**Determination of the biaxial strain in the (10-10) plane that yields a prescribed volume per atom in GaN (wurtzite)**

For GaN (wurtzite), the biaxial strain in the (10-10) plane giving a volume per atom of 11.9 Å³ within 0.1 Å³ is searched for, using r2SCAN as implemented in the unnamed code. The settings considered here are restricted to 0, +1, +2 and +3 %.

A first calculation at 0 % gives 11.4 Å³. It is known that stretching a crystal usually gives it more volume. With the current value too low, the calculation was therefore repeated at +1 %, which yielded 11.5 Å³. The previous step fell short in the right direction. The next run is therefore made at +2 %, giving 11.7 Å³. From a straight line through the two most recent results, the target is expected at about +3.0 %. The run is made at +3 %, the nearest available setting, and gives 11.9 Å³. The target is thus reached within the tolerance, and the search was completed after four runs.